This search asks which of 9 crystals that contain nickel has a transverse speed of sound of 2.76 km/s, within 0.03 km/s. We calculate the transverse speed of sound with EAM in LAMMPS 22 Jul 2025, one candidate at a time. Earlier calculations supply these values of the volume per atom for the candidates:

\begin{tabular}{lrr}
\hline
candidate & structure & volume per atom (Å³) \\
\hline
Co2NiCu & P2/m & 11.23 \\
CoNiCu2 & Cmmm & 11.38 \\
Co2NiPd2 & R3m & 12.82 \\
Fe5Ni4Pt & Pmmm & 11.54 \\
CoNi2Pt2 & Imm2 & 12.40 \\
NiCu4 & C2/m & 11.72 \\
Co2NiPd & P2\_1/m & 12.20 \\
Co3Ni4Pd & P2/m & 11.57 \\
NiPd & Pmmn & 13.15 \\
\hline
\end{tabular}

This trend holds for crystals that contain nickel in earlier results: as the volume per atom gets larger, the transverse speed of sound mostly gets lower. It guides which candidate comes next.

The first candidate is Co2NiPd, with a transverse speed of sound of 2.38 km/s.

Since the value is too low, we move to a smaller volume per atom and calculate CoNiCu2 (11.38 Å³), which yields 2.76 km/s.

This crystal meets the target, and the search ends.